**The biaxial strain in the (001) plane at which Cd6SeS5 (Cm) attains a given mean nearest-neighbour distance**

The biaxial strain in the (001) plane is sought at which Cd6SeS5 (Cm) has a mean nearest-neighbour distance of 2.544 Å, within 0.001 Å, using calculations with PBEsol in VASP 6.6.1. No settings other than 0, +1, +2 and +3 % were accessible to the calculations.

At 0 %, the first run yields 2.532 Å.

The result is too low, and because stretching a crystal usually moves its atoms apart, the search moves to +2 %, where the value is 2.544 Å. With this value inside the tolerance, no further runs are needed.